# Search over strain along [001] under uniaxial stress for a chosen volume per atom of Ba2MnHgO4 (P4/mmm)

For Ba2MnHgO4 (P4/mmm), the strain along [001] under uniaxial stress that gives a volume per atom of 19.77 Å³, within 0.02 Å³, is sought with PBE calculations in VASP. Available settings for runs: -0.8, 0, +0.8 and +1.6 %, and none in between.

Run one: 0 %, with 19.62 Å³. Because stretching a crystal usually gives it more volume, a value that is too low points to +1.6 %. That setting gives 19.91 Å³. A straight line through the last two runs reaches the target at about +0.83 %. The nearest available setting, +0.8 %, gives 19.76 Å³. That is close enough to 19.77 Å³, within tolerance, so no further run is made.